**Finding the shear strain between [11-20] and [1-100] that gives Li (hcp) a chosen minimum optical phonon frequency**

Here the shear strain between [11-20] and [1-100] serves as the setting to be tuned. The goal is a minimum optical phonon frequency of 123 cm⁻¹ for Li (hcp), within 1 cm⁻¹, as calculated with RPBE in SIESTA. Each calculation must use one of the settings 0, +1.8, +3.6 and +5.4 %. Settings outside this list are not available.

A first calculation is made at +3.6 %. It yields 116 cm⁻¹. The first value falls below the target. A second run at 0 % is needed to find the direction, and it gives 133 cm⁻¹. A linear estimate from the last two results points to about +2.1 %. The run at +1.8 %, the closest available setting, gives 123 cm⁻¹. The result meets the target of 123 cm⁻¹ within the tolerance. No further run is needed, and the search ends after three runs.